The aim was a strain normal to the plane of 1.1 % for GaIn3TeSe3 (P3m1), with a tolerance of 0.1 %, reached by varying the biaxial strain in the (0001) plane. All runs were done in GPAW at the PBE+D3(BJ) level. Runs were available for -2.4, -1.2, +1.2 and +2.4 %, and only for these.

The search began at -1.2 %, which gave 0.7 %. The value so far was too low. Because a crystal that is stretched in a plane usually gets thinner across it, the next run used -2.4 %, which gave 1.4 %. Between the neighbouring settings -2.4 % and -1.2 %, the results bracketed the target of 1.1 %, yet neither lay within the tolerance. The nearer of the two was -2.4 %, at 1.4 %. Interpolating in a straight line gave about -1.9 % for the target.